The task is to find, among 14 crystals that contain nickel, one whose bulk modulus is 130.24 GPa, within 5.00 GPa. Candidates are calculated one after another with SevenNet-l3i5 in SevenNet. We start from the volume per atom of each candidate, known from earlier calculations:

```
candidate     structure  volume per atom (Å³)
TaCoNiIr           Pmmm                13.302
AlCoNiRe           P4mm                12.385
Co2Ni2Pt            R3m                12.070
V6NiSi             Pm-3                12.789
CoNiSiGe         Pmc2_1                12.673
Ni4Si3Ge             Pm                12.509
CoNiSbAs           P3m1                15.890
TiAl2Ni            P3m1                14.895
Ni2Si      antifluorite                12.496
NiPdGe2          Pmn2_1                15.118
Ni8Si7Ge             R3                11.705
Fe5Co3Ni2          Cmmm                11.265
ScVNi2           P4/mmm                14.120
NiCuAgPd             Cm                14.176
```

For crystals that contain nickel, earlier results show that the bulk modulus is mostly lower where the volume per atom is larger. We let this guide the search.

1. We start with TaCoNiIr. Its bulk modulus comes out as 250.24 GPa.
2. The value is above the target. A larger volume per atom is therefore sought, and CoNiSbAs (15.890 Å³) is calculated next, giving 127.39 GPa.

The result is close enough to 130.24 GPa, so we have found the crystal we were after.